Which of the crystals of the CsCl type has the wanted Debye temperature?

PBEsol calculations in GPAW 26.7.0, done one candidate at a time, are used to find which of 14 crystals of the CsCl type has a Debye temperature within 20 K of 187 K. The following table collects the volume per atom of the candidates, as obtained in earlier calculations.

| candidate | volume per atom (Å³) |
|---|---|
| YZn | 21.8 |
| BaHg | 34.7 |
| TaFe | 14.0 |
| PtSn | 18.4 |
| SrHg | 30.4 |
| CaHg | 25.9 |
| TlBr | 29.8 |
| ZrRu | 16.8 |
| SrCd | 31.5 |
| AlRu | 13.2 |
| FeRh | 13.2 |
| AlFe | 11.6 |
| GaFe | 11.8 |
| YCu | 20.2 |

Among crystals of the CsCl type, a larger volume per atom has mostly gone with a lower Debye temperature in earlier results. This guides which candidate to try next.

1. First, AlFe is calculated, with a result of 624 K.
2. This is too high, so we move to a crystal with a larger volume per atom: BaHg, with 34.7 Å³. It gives 142 K.
3. From a straight line through the two most recent results, the target corresponds to a volume per atom of about 32.5 Å³. The closest remaining crystal is SrCd (31.5 Å³), with a result of 185 K.

This crystal meets the target within the tolerance, and no further candidates need to be checked.